### Tl2SnAs2S6 (P-3): mean nearest-neighbour distance as a function of biaxial strain in the (0001) plane

This entry seeks the biaxial strain in the (0001) plane at which Tl2SnAs2S6 (P-3) has a mean nearest-neighbour distance of 2.4378 Å. A deviation of 0.0020 Å is accepted. The runs use PET-OMAD-S in UPET 0.3.1. Runs are available only at the following settings: -2.4, -1.2, 0, +1.2 and +2.4 %.

A first calculation at 0 % yields 2.4531 Å. It is known that stretching a crystal usually moves its atoms apart. The value reached so far is too high. The next run therefore uses −2.4 %. Its result is 2.4365 Å. The result matches the target of 2.4378 Å within the tolerance. The search stops after two runs. The exact target of 2.4378 Å corresponds to roughly −2.21 %. This follows from interpolation between the runs.